The aim is to find which of 14 crystals that contain zinc has a maximum zone-centre phonon frequency without LO shift of 404.84 cm⁻¹ within 20.00 cm⁻¹. Calculations with r2SCAN in the unnamed code treat the candidates one after the other.

We list the bulk modulus of all candidates, taken from earlier calculations, in the table below.

| candidate | structure | bulk modulus (GPa) |
|---|---|---|
| Mg2ZnHg3O6 | C2/m | 110.79 |
| ZnNi2Ge | Heusler | 175.93 |
| Zn3TeS2 | P3m1 | 64.92 |
| ZnSiAs2 | I-42d | 76.79 |
| NaZnGe | P4/nmm | 38.13 |
| MgZnCdTe3 | P3m1 | 41.49 |
| K2ZnCdBi2 | P-6m2 | 21.15 |
| ZnCu2GeSe4 | I-42m | 68.05 |
| KZnF3 | cubic perovskite | 84.63 |
| Zn2Cd3Hg3Se8 | Cmm2 | 54.11 |
| MgZnGe2O6 | R3 | 189.32 |
| MgZn3O4 | P3m1 | 143.15 |
| TiZnO3 | Pna2_1 | 176.56 |
| ZnHg4S5 | I-4m2 | 62.11 |

Among crystals that contain zinc, earlier results indicate that the bulk modulus and the maximum zone-centre phonon frequency without LO shift mostly rise together, with a higher bulk modulus pointing to a higher maximum zone-centre phonon frequency without LO shift. This guides the search.

The first candidate is MgZnCdTe3, whose maximum zone-centre phonon frequency without LO shift comes out at 267.51 cm⁻¹.

This is too low, so we turn to a crystal with a higher bulk modulus: ZnSiAs2, with a bulk modulus of 76.79 GPa, gives 395.85 cm⁻¹.

With this result inside the tolerance, the search identifies this crystal and concludes after two runs.